At which strain along [001] under uniaxial stress does the band gap of BAs (zinc blende) reach 1.008 eV, within 0.010 eV? This section answers the question with PBEsol calculations in GPAW 26.7.0. Calculations are available only at 0, +0.8, +1.6 and +2.4 %.

At +1.6 %, the starting point, the value is 0.948 eV. This is too low, and a single run does not show which direction raises it, so a second run is made at 0 %. It gives 1.083 eV. A straight line through the previous two results crosses the target at about +0.89 %. Taking the nearest available setting, +0.8 %, yields 1.015 eV. The result is close enough to 1.008 eV to lie within the tolerance, so the search stops here.

The following table summarises every run discussed above, listed in the order of execution.

| strain (%) | band gap (eV) |
|---|---|
| 1.6 | 0.948 |
| 0 | 1.083 |
| 0.8 | 1.015 |